### Finding a crystal with a set Young's modulus among crystals that contain silicon

The question is which of 13 crystals that contain silicon has a Young's modulus of 240.56 GPa, within 8.00 GPa. The Young's modulus is calculated with PET-OMat-S in UPET 0.3.1, one candidate at a time.

The following table gives the formation energy of the candidates. These values come from earlier calculations.

| candidate | structure | formation energy (eV/atom) |
|---|---|---|
| TaNbWSi6 | P2 | -0.43 |
| CuSi2 | I4/mcm | 0.25 |
| HfWSi4 | Amm2 | -0.22 |
| Ni2IrMoSi4 | Pm | -0.40 |
| FeCo3Si3Ge | R3 | -0.47 |
| Co2Pd4Si3 | Amm2 | -0.56 |
| Co2Pt2SiGe | Pm | -0.36 |
| Y2Fe3Ru3Si4 | P2/m | -0.61 |
| Zr5SiN8 | F-43m | -1.40 |
| Mn4Fe7RhSi4 | P-43m | -0.37 |
| Ni3Cu3Si2 | Pmm2 | -0.24 |
| ZrTi3Si4 | Cmc2_1 | -0.79 |
| Si3Sn2C | P3m1 | 0.36 |

For crystals that contain silicon, earlier results link the formation energy to the Young's modulus. A higher formation energy mostly means a lower Young's modulus. Candidates are chosen accordingly. The first calculation is for Co2Pd4Si3. The result is 167.02 GPa. The value lies below the target. So the next candidate should have a lower formation energy. ZrTi3Si4 is chosen, at -0.79 eV/atom. Its result is 221.73 GPa. The last result is too low. A crystal with a lower formation energy is next. This is Zr5SiN8, with a formation energy of -1.40 eV/atom. It gives 243.66 GPa. This crystal is the one sought. The search ends after three runs.